# Finding the pressure that gives AuCl3 (P2_1/c) its target volume per atom

The question for AuCl3 (P2_1/c) is at which pressure its volume per atom reaches 23.6 Å³, within 0.3 Å³. We answer it with MACE-MPA-0+D3(BJ) calculations in MACE 0.3.16. The settings available for runs are 0, 2, 4 and 8 GPa, and only those.

First up is 8 GPa, giving 20.3 Å³.

So far the result is too low. We know that pressure lowers the volume per atom, so that points to 4 GPa as the next setting. It gives 22.1 Å³.

From the last two runs, a linear estimate lands at about 0.7 GPa. The closest setting we can use is 0 GPa. Result: 27.0 Å³.

A linear estimate from the last two points puts the target near 2.8 GPa, so we run the closest setting, 2 GPa, and get 23.7 Å³.

Good enough: it is inside the tolerance band around 23.6 Å³, so no further runs are needed.